# The share of Ge replaced by Si required for a target transverse speed of sound in Pt3Ge2 (Cmcm)

At which share of Ge replaced by Si does Pt3Ge2 (Cmcm) attain a transverse speed of sound of 1.940 km/s, to within 0.010 km/s? This was determined from MACE-MPA-0 calculations performed with MACE. Calculations are available only at the following settings: 25, 50, 75 and 100 %.

The first run, at 50 %, gives 1.969 km/s. As the result lies above the target and a single run does not indicate which way to proceed, we tried 100 %, which gives 2.126 km/s. The last step went in the wrong direction, so the next run was made on the other side, at 25 %. It gives 1.919 km/s. Between the neighbouring settings 25 % and 50 %, the computed values enclose the target of 1.940 km/s, yet both lie outside the tolerance. The best available result is therefore that of 25 %, 1.919 km/s. On linear interpolation, the target would be reached at approximately 35 %.